**Finding the biaxial strain in the (0001) plane that gives SnPb2I6 (P3m1) a chosen mean nearest-neighbour distance**

At which biaxial strain in the (0001) plane does the mean nearest-neighbour distance of SnPb2I6 (P3m1) come to 3.259 Å, within 0.002 Å? The following runs with rev-vdW-DF2 in Quantum ESPRESSO 7.5 settle this. Runs are limited to 0, +1.5, +3 and +4.5 %, and no other setting can be chosen.

At 0 %, the first calculation gives 3.239 Å. The next run uses +3 %. It was chosen because the value so far is too low and because stretching a crystal usually moves its atoms apart. The result is 3.260 Å. That is close enough to 3.259 Å to fall within the tolerance, and the search stops after two runs. Interpolating between the runs, the value would be exactly 3.259 Å at about +2.86 %.